**Biaxial strain in the (001) plane needed for a chosen strain normal to the plane in Si3Ge (Pmn2_1)**

Target: a strain normal to the plane of −1.2 % for Si3Ge (Pmn2_1), within 0.1 %. I vary the biaxial strain in the (001) plane and calculate with LDA, using CP2K. My choice is limited to -1.5, -0.75, +0.75 and +1.5 %.

First run, at −0.75 %: 0.6 %. Current result: too high. Because a crystal that is stretched in a plane usually gets thinner across it, the next setting is +0.75 %. It gives −0.6 %. A linear estimate gives about +1.50 %. I take +1.5 %, the nearest setting, and get −1.1 %. That is within the tolerance, so I stop here.